Among 14 films that contain molybdenum, I searched for the one whose density of states near the Fermi level is 0.836 states/eV per atom, with a tolerance of 0.020 states/eV per atom. I calculated the density of states near the Fermi level for each candidate in turn using r2SCAN in VASP.

Earlier calculations give the mean nearest-neighbour distance for every candidate. I list them below.

```json
[
  {"candidate": "Ta2WMo2(010)", "crystal structure": "Fmmm", "film": "9.1 Å", "mean nearest-neighbour distance (Å)": 2.7221},
  {"candidate": "NbMo(110)", "crystal structure": "CsCl type", "film": "9.0 Å", "mean nearest-neighbour distance (Å)": 2.7241},
  {"candidate": "TaWMo3(010)", "crystal structure": "Cm", "film": "6.7 Å", "mean nearest-neighbour distance (Å)": 2.6766},
  {"candidate": "Pt2Mo(001)", "crystal structure": "Immm", "film": "12.4 Å", "mean nearest-neighbour distance (Å)": 2.7161},
  {"candidate": "HfMoN2(11-20)", "crystal structure": "P-6m2", "film": "7.3 Å", "mean nearest-neighbour distance (Å)": 2.1135},
  {"candidate": "Ti2WMoC4(010)", "crystal structure": "C2/m", "film": "6.1 Å", "mean nearest-neighbour distance (Å)": 2.0549},
  {"candidate": "MoB(001)", "crystal structure": "Cmcm", "film": "9.2 Å", "mean nearest-neighbour distance (Å)": 2.0429},
  {"candidate": "Ta2MoCN2(010)", "crystal structure": "Amm2", "film": "13.6 Å", "mean nearest-neighbour distance (Å)": 2.0420},
  {"candidate": "MoSiGe(010)", "crystal structure": "Fdd2", "film": "11.0 Å", "mean nearest-neighbour distance (Å)": 2.4969},
  {"candidate": "MoAs2(100)", "crystal structure": "C2/m", "film": "15.8 Å", "mean nearest-neighbour distance (Å)": 2.5528},
  {"candidate": "WMoC(100)", "crystal structure": "Pca2_1", "film": "12.1 Å", "mean nearest-neighbour distance (Å)": 2.0808},
  {"candidate": "W3Mo4(110)", "crystal structure": "C2/m", "film": "12.9 Å", "mean nearest-neighbour distance (Å)": 2.6449},
  {"candidate": "CrMoSi2(001)", "crystal structure": "P2_1", "film": "9.4 Å", "mean nearest-neighbour distance (Å)": 2.3917},
  {"candidate": "WMo5(100)", "crystal structure": "C2/m", "film": "11.5 Å", "mean nearest-neighbour distance (Å)": 2.6199}
]
```

Earlier results for films that contain molybdenum show that those with a larger mean nearest-neighbour distance mostly have a higher density of states near the Fermi level. I used this to guide my choice. My first calculation was for CrMoSi2(001), with a result of 0.663 states/eV per atom. Since the result was below the target, I moved to a larger mean nearest-neighbour distance and tried Ta2WMo2(010) (2.7221 Å), which gave 0.688 states/eV per atom. To bring the result up, I went to NbMo(110), which has a larger mean nearest-neighbour distance (2.7241 Å). Its result was 0.825 states/eV per atom. This crystal is the one I was looking for, so the search ended there.